Among 11 crystals that contain magnesium, one with an elastic constant C13 of 65.8 GPa, within 3.0 GPa, is to be found. Candidates are calculated one at a time with MACE-MPA-0 in MACE 0.3.16.

The candidates and their mean nearest-neighbour distance, taken from earlier calculations:

| candidate | structure | mean nearest-neighbour distance (Å) |
|---|---|---|
| MgHfIn2O6 | P-6m2 | 2.0596 |
| MgZn5TeS5 | P3m1 | 2.3985 |
| MgPbSeS | P3m1 | 2.6146 |
| Mg2Zn2Te3Se | R3m | 2.6726 |
| Mg6SnO7 | R-3m | 2.1491 |
| Mg4InSb | R-3m | 2.8903 |
| MgMn2GaNi4 | R-3m | 2.5130 |
| MgAl3GaCuO8 | R3m | 1.9455 |
| BaCaMg2O4 | P4/mmm | 2.1967 |
| Mg4As2Se | P-6m2 | 2.5506 |
| Mg2Zn3CdS6 | P3m1 | 2.3985 |

The choice was guided by earlier results for crystals that contain magnesium: where the mean nearest-neighbour distance is larger, the elastic constant C13 is mostly lower.

First candidate: Mg2Zn2Te3Se. Result: 24.8 GPa.

The value lies below the target. A smaller mean nearest-neighbour distance is therefore sought, and BaCaMg2O4, at 2.1967 Å, gives 23.9 GPa.

Contrary to the rule of thumb, the value for BaCaMg2O4 lies further from the target. Evidently more than the mean nearest-neighbour distance matters. The search proceeds. Since the last value falls short of the target, a candidate with a smaller mean nearest-neighbour distance is chosen. MgAl3GaCuO8 (1.9455 Å) gives 99.5 GPa.

The last two results, joined by a straight line, point to a mean nearest-neighbour distance of about 2.0575 Å. Nearest among those left is MgHfIn2O6 (2.0596 Å), which gives 91.5 GPa.

The value lies above the target. A larger mean nearest-neighbour distance is therefore sought, and Mg6SnO7, at 2.1491 Å, gives 64.8 GPa.

The crystal sought has been found.